This search looks for the share of Sb replaced by As that brings the lattice parameter c of SrZn2Sb2 (P-3m1) to 7.1881 Å, to within 0.0200 Å, using PET-OMAD-S calculations in UPET. The workflow accepts 0, 16.7, 66.7, 83.3 and 100 % as settings and no others.

The initial run is made at 66.7 % and gives 7.3342 Å. The result lies above the target. To find the direction, a second run at 0 % is needed, and it gives 7.5960 Å. The last step increased the distance to the target. Switching sides to 83.3 % gives 7.2626 Å. The last step went the right way but not far enough. The next run goes further, to 100 %, and gives 7.1878 Å. This is within the tolerance of the target, and the search ends after four runs. Between the runs, interpolation gives about 99.9 % for exactly 7.1881 Å.

The complete sequence of runs, as performed, is given in the table that follows.

| share replaced (%) | c (Å) |
|---|---|
| 66.7 | 7.3342 |
| 0 | 7.5960 |
| 83.3 | 7.2626 |
| 100 | 7.1878 |